For MoSi2 (I4/mmm), the goal is a density of 6.33 g/cm³, with a tolerance of 0.02 g/cm³. The setting to vary is the pressure, and each run is a SevenNet-l3i5 calculation in SevenNet. The available runs cover 0, 1.5, 3 and 6 GPa and nothing in between.

The first run, at 0 GPa, gives 6.19 g/cm³. It is known that pressure raises the density. With the current value too low, the search moves to 1.5 GPa and obtains 6.23 g/cm³. Drawing a straight line through the last two points puts the target near 5.2 GPa. The closest setting we can use is 6 GPa, and it yields 6.36 g/cm³. One result at 1.5 GPa lies on one side of the target and one at 6 GPa on the other, so we run at 3 GPa in between and obtain 6.28 g/cm³. None of the settings works. The target of 6.33 g/cm³ lies between the values from 3 GPa and 6 GPa, adjacent settings that both fall outside the tolerance. Of these, 6 GPa is closer, with 6.36 g/cm³. Interpolating linearly, the target corresponds to about 4.9 GPa.